On the choice of biaxial strain in the (001) plane for a specified minimum direct gap in HfSi2GeO8 (I-4m2)

The question is at which biaxial strain in the (001) plane the minimum direct gap of HfSi2GeO8 (I-4m2) reaches 4.137 eV, within 0.020 eV. It is answered by calculations with PBE0 in VASP 6.6.1. The structures used here are those obtained earlier by relaxation with PBEsol. At settings other than -3, -2, -1 and 0 %, no runs could be done.

The first run, at 0 %, gives 4.004 eV.

At the outermost setting the first result falls short of the target. The remaining candidates all lie on one side of it, so −1 % follows, with the result 4.123 eV.

This lies within the tolerance, and the search ends after two runs.